Calculations with PBEsol in SIESTA 5.4.2 were used to find the biaxial strain in the (100) plane giving ZrHf2TiN4 (P2/m) a density of 10.559 g/cm³, within 0.020 g/cm³. The set of settings was fixed in advance at -2, -1, 0, +1 and +2 %, so runs could be made at these values only.

A first run at 0 % gave 10.322 g/cm³. With the value so far too low, the search moved to the side indicated by the physics, because stretching a crystal usually lowers its density. The run at -1 % gave 10.445 g/cm³. A linear estimate from the last two runs put the target at about -1.9 %. The run was made at -2 %, the nearest available, and gave 10.573 g/cm³. That met the target of 10.559 g/cm³ within the tolerance, so the search stopped.

The runs were made in the following order.

```
strain (%)  density (g/cm³)
0                    10.322
-1                   10.445
-2                   10.573
```